For Mo3Se2S4 (single layer), I look for the biaxial strain in its plane at which the minimum direct gap comes to 1.67 eV, within 0.01 eV, using LDA in the unnamed code. I can run the calculations at -1, -0.5, 0, +0.5 and +1 % and at no other settings.

Starting at 0 %, I get a value of 1.79 eV. The value is too high. With only one run I cannot tell the direction, so I try +0.5 % next and get 1.73 eV. Drawing a straight line through the last two results, I expect the target near +1.00 %. I run the nearest available setting, +1 %, and get 1.67 eV. This lies within the tolerance, so I stop the search.